### Biaxial strain in the (0001) plane as a means of setting the mean nearest-neighbour distance of MgZn4O5 (R3m)

The aim is to find, by calculation with PBE in VASP 6.6.1, the biaxial strain in the (0001) plane for which the mean nearest-neighbour distance of MgZn4O5 (R3m) equals 1.987 Å within 0.001 Å. Calculations are available at -2.25, -1.5, -0.75 and 0 % and at no other settings.

At −2.25 %, the starting point, the result is 1.981 Å.

It is known that stretching a crystal usually moves its atoms apart. Given a value that is too low, the search turns to −1.5 %, where the result is 1.987 Å. This lies within the tolerance of the target, and the search ends after two runs.